This brief searches 10 crystals of space group I-4m2 for a band gap of 0.819 eV within 0.090 eV. Candidates are calculated one by one with WC in SIESTA. The geometries used were relaxed with r2SCAN in advance.

The mean atomic mass of each candidate is already known and is listed below.

\begin{tabular}{lr}
\hline
candidate & mean atomic mass (u) \\
\hline
AlIn4Sb5 & 109.51 \\
LaNbGe2O8 & 42.09 \\
In2BP3 & 55.56 \\
Ga3In2SbAs4 & 86.03 \\
AlIn4As5 & 86.09 \\
CsNaPdI2Br4 & 92.86 \\
LaNbSi2O8 & 34.66 \\
Ga2BP3 & 40.53 \\
AlIn4P5 & 64.11 \\
Al2BP3 & 26.28 \\
\hline
\end{tabular}

In crystals of space group I-4m2, as earlier results show, a smaller band gap mostly accompanies a higher mean atomic mass. The search uses this as a guide. Candidate one is In2BP3: 0.323 eV. Too low, so the search moves to a lower mean atomic mass and takes Ga2BP3, with 40.53 u. The result is 0.620 eV. A straight line through the last two results puts the target at a mean atomic mass of about 30.46 u. Of those left, Al2BP3 comes nearest (26.28 u) and gives 0.799 eV. That matches the target of 0.819 eV within the tolerance, so this is the crystal looked for, found after three runs.